### Screening crystals of space group P-6m2 that contain indium by volume per atom

Among 9 crystals of space group P-6m2 that contain indium, we look for a volume per atom of 22.284 Å³, with a tolerance of 0.500 Å³. The volume per atom is calculated with PET-OMat-S in UPET, one crystal after another.

For guidance, the table below gives the known mean atomic mass of each candidate.

```
candidate   mean atomic mass (u)
InAlN2                     42.45
LiLu2ZnIn2                108.65
InCo3NiCu3                 67.62
InNi9Sn2                   73.37
RbIn6Ag4                  109.62
In2Ni3Pd                   85.36
Zn3InAs2P                  70.25
TiNbInC                    66.90
InAgSn2                   115.03
```

Among crystals of space group P-6m2 that contain indium, a higher mean atomic mass has in earlier results mostly gone with a larger volume per atom, and we use this to pick the next candidate. The search begins with InNi9Sn2. Its calculated volume per atom is 14.113 Å³. The result is below the target. Next is RbIn6Ag4, with a higher mean atomic mass of 109.62 u, which gives 25.302 Å³. This is too high, so we go to a crystal with a lower mean atomic mass: In2Ni3Pd, whose mean atomic mass is 85.36 u. It gives 16.568 Å³. A straight line through the last two points reaches the target at a mean atomic mass near 101.24 u. The best match left is LiLu2ZnIn2, with a mean atomic mass of 108.65 u, which gives 22.144 Å³. This crystal is the one we were looking for.